Target: a minimum direct gap of 4.83 eV for ScGa2InO6 (R3), tolerance 0.01 eV. Variable: biaxial strain in the (0001) plane. Calculations: HSE06 in the unnamed code. Structural relaxation was done separately, with PBEsol, prior to these calculations. The set of permitted settings is -3, -2, -1 and 0 %. Runs outside this set are not possible.

A first calculation at -1 % returns 4.69 eV. With the value too low and no direction yet known, the next setting is -2 %. Result: 4.77 eV. Drawing a straight line through the last two points puts the target near -2.8 %. The run at -3 %, the closest available setting, gives 4.83 eV. This is within tolerance of the target, and the search ends.